TaNb3N4 (Pmm2): choosing the biaxial strain in the (001) plane to obtain a given density

At what biaxial strain in the (001) plane does the density of TaNb3N4 (Pmm2) come to 10.24 g/cm³, within a tolerance of 0.02 g/cm³? This is settled by calculations at the PBE level in VASP. Calculations are, however, available only at -3, -2, -1 and 0 %, so the answer must be drawn from these settings alone.

The calculation at 0 % returns 9.98 g/cm³.
-2 % is the setting taken next. The reasoning is straightforward: the value is at present too low, and stretching a crystal usually lowers its density. At -2 % the calculation gives 10.25 g/cm³.
The target of 10.24 g/cm³ is thereby met to within the tolerance, and the search stops here.
By interpolation, the setting that gives precisely 10.24 g/cm³ is about -1.93 %.